Looking through crystals of three elements for a given bulk modulus

The aim is to find, among 12 crystals of three elements, a crystal whose bulk modulus is 35.8 GPa within 7.0 GPa. We calculate one candidate after another, using PET-OMat-S in UPET 0.3.1.

From earlier calculations, the mean nearest-neighbour distance of each candidate is already known, and the table below lists these values.

| candidate | structure | mean nearest-neighbour distance (Å) |
|---|---|---|
| LaScIr4 | F-43m | 2.831 |
| Fe2CoPd | R-3m | 2.529 |
| Co2Pd4Si3 | Amm2 | 2.362 |
| NbWC2 | P4/mmm | 2.215 |
| Fe2SiGe3 | Fmm2 | 2.497 |
| Ir4Si3Ge | Pm | 2.436 |
| Rh2SiGe | Pmn2_1 | 2.455 |
| MgCuTe2 | P3m1 | 2.647 |
| Si2Ge3Sn5 | R3m | 2.610 |
| YMnC | P4/nmm | 2.257 |
| AlNiAg | I4mm | 2.530 |
| Zr3HfC4 | Pm-3m | 2.347 |

For crystals of three elements, earlier results suggest that the bulk modulus is mostly lower where the mean nearest-neighbour distance is larger. We let this guide the search.

1. Our first choice is Si2Ge3Sn5. Its bulk modulus is 44.3 GPa.
2. To bring the result down, we choose MgCuTe2, whose mean nearest-neighbour distance is larger at 2.647 Å. The calculation gives 39.9 GPa.

With this result inside the tolerance, the search has found its crystal after two runs.